**Searching crystals of space group P3m1 that contain carbon for a target density**

Out of 16 crystals of space group P3m1 that contain carbon, we look for one with a density of 12.674 g/cm³, within 0.400 g/cm³, and compute the density one candidate at a time with PBE in VASP. The table gives the mean atomic mass of each candidate, which we know from the start:

| candidate | mean atomic mass (u) |
|---|---|
| Ta2Cr3CN4 | 58.59 |
| VInSnC | 74.12 |
| Ta2W3CN4 | 98.15 |
| Ta2NbCN2 | 82.47 |
| ZnAl2GeC | 40.80 |
| TaVMoC3 | 60.65 |
| NbCrCN | 42.73 |
| Ta2Mo3CN4 | 71.78 |
| HfNbWC3 | 81.88 |
| Si5PbC6 | 34.97 |
| Ge4SnC3 | 55.66 |
| Ta4VWC6 | 85.89 |
| HfTa2CN2 | 96.74 |
| HfTa3As2C2 | 111.90 |
| HfVC | 80.48 |
| Ti3Ge2SnC2 | 53.95 |

If we look at earlier results for crystals of space group P3m1 that contain carbon, a higher mean atomic mass mostly comes with a higher density. We choose the next candidate with that in mind.

Our first calculation, for HfTa2CN2, gives a density of 14.251 g/cm³.

That lands too high. We choose Ta2NbCN2, which has a lower mean atomic mass of 82.47 u, and get 12.297 g/cm³.

So this is the crystal we are looking for, and we stop after two runs.